## Films that contain arsenic: finding a match for a target work function

Which of these 9 films that contain arsenic has a work function of 4.297 eV, within 0.040 eV? We find out by calculating work function for one candidate after another with PBEsol in GPAW 26.7.0.

Let's start from what we have: the mean nearest-neighbour distance of every candidate, known from earlier calculations.

| candidate | crystal structure | film | mean nearest-neighbour distance (Å) |
|---|---|---|---|
| ScVAlAs(100) | Pmn2_1 | 5.6 Å | 2.56 |
| GaAs(0001) | R-3m | 20.0 Å | 2.47 |
| AlIn4As3P2(100) | C2 | 4.7 Å | 2.52 |
| In2BAsP2(100) | I-4m2 | 7.6 Å | 2.28 |
| Ca2Y2As2C(11-20) | P-6m2 | 10.4 Å | 2.59 |
| IrAs2(010) | P2_1/c | 12.2 Å | 2.41 |
| BaRh2As2(101) | I4/mmm | 7.7 Å | 2.57 |
| RuAs2(100) | Pnnm | 10.9 Å | 2.39 |
| LaCo2As2(101) | I4/mmm | 3.7 Å | 2.38 |

So to pick the next candidate, we lean on what earlier results show for films that contain arsenic: those with a larger mean nearest-neighbour distance mostly have a smaller work function.

Starting with RuAs2(100), the result is 4.821 eV. Since the result is above the target, we pick AlIn4As3P2(100) with its larger mean nearest-neighbour distance of 2.52 Å. That gives 4.298 eV. That matches the target of 4.297 eV within the tolerance, so this crystal is the one we wanted.